A search over pressure for a chosen volume per atom of VMnO3 (R-3)

To find the pressure at which VMnO3 (R-3) had a volume per atom of 10.15 Å³, within 0.04 Å³, a series of PBE calculations was run in SIESTA. Runs were possible at 0, 1.5, 3 and 6 GPa and at no intermediate or further settings.

Starting at 0 GPa, the first result was 10.41 Å³. Because pressure lowers the volume per atom, and the value obtained so far was too high, the appropriate next setting was 1.5 GPa. It gave 10.31 Å³.

Drawing a straight line through the last two results placed the target near 3.9 GPa. The closest setting available was 3 GPa, and it gave 10.22 Å³. Since the last step had not gone far enough, the search continued in the same direction to 6 GPa, which gave 10.03 Å³. No setting met the tolerance. The neighbouring settings 3 GPa and 6 GPa bracketed the target of 10.15 Å³, and the nearer result came from 3 GPa, at 10.22 Å³. Linear interpolation between them placed the target at about 4.1 GPa.

Each run described above appears in the table below, ordered by when it was made.

| pressure (GPa) | volume per atom (Å³) |
|---|---|
| 0 | 10.41 |
| 1.5 | 10.31 |
| 3 | 10.22 |
| 6 | 10.03 |